Which of 13 films with (11-20) faces that contain carbon has a work function of 4.62 eV, within 0.05 eV? We calculate the work function one candidate at a time with PBE in GPAW 26.7.0.

Earlier calculations give the mean nearest-neighbour distance of each candidate:

```
candidate       crystal structure                    film  mean nearest-neighbour distance (Å)
Al2CS(11-20)                 R-3m                   4.8 Å                                 2.04
GeSiC2(11-20)                 R3m                   6.4 Å                                 1.70
MoC(11-20)                WC type                   8.7 Å                                 2.13
HfNbC2(11-20)                   –  8 Å, Nb at the surface                                 2.17
Si3C(11-20)                  P3m1                   5.1 Å                                 1.98
SiC(11-20)                   R-3m                   7.7 Å                                 1.69
Ta3V2C5(11-20)                  –   8 Å, V at the surface                                 2.10
NbVC(11-20)                  P3m1                   4.5 Å                                 2.02
WSiC2(11-20)                  R3m                   9.3 Å                                 1.91
NbSiC2(11-20)                 R3m                   9.6 Å                                 1.92
TiWC(11-20)                  P3m1                   7.5 Å                                 2.07
HfMoC(11-20)                 P3m1                   6.3 Å                                 2.10
TiSi3C4(11-20)               P3m1                   4.7 Å                                 1.85
```

Earlier results for films with (11-20) faces that contain carbon show that a larger mean nearest-neighbour distance mostly goes with a smaller work function, which guides the choice of candidates.

For SiC(11-20), the first candidate, the work function comes out as 4.83 eV. Since the value lies above the target, we choose GeSiC2(11-20), a crystal with a larger mean nearest-neighbour distance (1.70 Å). It returns 4.72 eV. Too high: the next candidate needs a larger mean nearest-neighbour distance. TiSi3C4(11-20), at 1.85 Å, yields 4.61 eV. With the target of 4.62 eV met, this crystal is the one sought, found after three runs.